At which share of O replaced by N does the lattice parameter a of TiGe3O8 (C2/m) reach 8.976 Å, to within 0.002 Å? Calculations with PBEsol in GPAW answer this. The choice is restricted to 0, 4.17, 6.25 and 12.5 %.

Starting at 12.5 %, the value comes out at 9.009 Å. The first run used the setting at one end of the range, and its value was too high. Only settings on one side remain, so 4.17 % is next. It gives 8.972 Å. The results at 4.17 % and 12.5 % bracket the target. At 6.25 %, between them, the value is 8.976 Å. That meets the target of 8.976 Å within the tolerance, so no further runs are needed.

All runs described above, in the order they were made:

| share replaced (%) | a (Å) |
|---|---|
| 12.5 | 9.009 |
| 4.17 | 8.972 |
| 6.25 | 8.976 |